### Screening crystals of three elements for a given band gap

Using LDA in PySCF, we calculate the band gap of 9 crystals of three elements one by one until a value of 1.71 eV, within 0.10 eV, is found. Prior to these calculations, the structures were relaxed with PBEsol.

The table below gives the known mean atomic mass for every candidate.

| candidate | mean atomic mass (u) |
|---|---|
| AlB3N4 (P-43m) | 14 |
| Si2N2O (Cmc2_1) | 20 |
| AlIn3N4 (P-43m) | 53 |
| HfSn3O8 (Pmmm) | 55 |
| Ru2SiGe (Pmn2_1) | 76 |
| SnPb3Se4 (Pm-3m) | 132 |
| AlGa2Sb3 (P6_3mc) | 89 |
| Al3InN4 (Pm-3m) | 31 |
| Ba2SbCl (R-3m) | 108 |

The choice of candidates follows a trend from earlier results for crystals of three elements: a higher mean atomic mass mostly comes with a smaller band gap.

For AlIn3N4, the first candidate, the band gap comes out as 0.53 eV.

Being below the target, the result calls for a lower mean atomic mass. The next candidate, Al3InN4 at 31 u, gives 1.75 eV.

This crystal is therefore the one sought, found after two runs.